Which of 12 films that contain tellurium has an ionisation energy of 5.43 eV, within 0.03 eV? The ionisation energy is calculated for one candidate at a time with PBEsol in VASP. Values of the band gap from earlier calculations are given for each candidate in the table below.

```
candidate        crystal structure    film  band gap (eV)
Zn3Te2Se(11-20)               P3m1   8.4 Å            1.7
BaTeO3(001)                 P2_1/m   6.8 Å            3.7
HgPbTeS(11-20)                 R3m   9.6 Å            1.1
ZnHgTeSe(11-20)               P3m1   4.3 Å            2.0
PtTe2(10-10)             CdI2 type   3.5 Å            0.4
MgZnTe2(11-20)                P3m1  11.0 Å            2.1
MgHgTeSe(11-20)                R3m  11.1 Å            1.0
Ge2TeSe(11-20)                 R3m  10.1 Å            0.5
SnPb4Te5(11-20)               R-3m   4.5 Å            0.9
BiSbTe2S(010)                   Pm  14.7 Å            0.5
Mg2HgTe2Se(100)               Imm2   6.7 Å            1.6
Hg4TeSeS2(010)                  Cm   4.3 Å            1.2
```

The choice is guided by earlier results for films that contain tellurium, in which a larger band gap is mostly accompanied by a higher ionisation energy.

The search begins with PtTe2(10-10), which gives 4.70 eV. The result falls short of the target. The next candidate is therefore MgZnTe2(11-20), whose band gap is larger at 2.1 eV, and it yields 5.53 eV. Linear estimation from the last two results points to a band gap near 1.9 eV. ZnHgTeSe(11-20), whose band gap is 2.0 eV, is the closest left, and it gives 5.63 eV. The value for ZnHgTeSe(11-20) departs from the target rather than approaching it, so the band gap is only a partial guide. With the result above the target, Mg2HgTe2Se(100) follows, having a band gap of 1.6 eV, which is smaller. Its result is 5.41 eV. This crystal meets the target within the tolerance and is the one sought, found after four runs.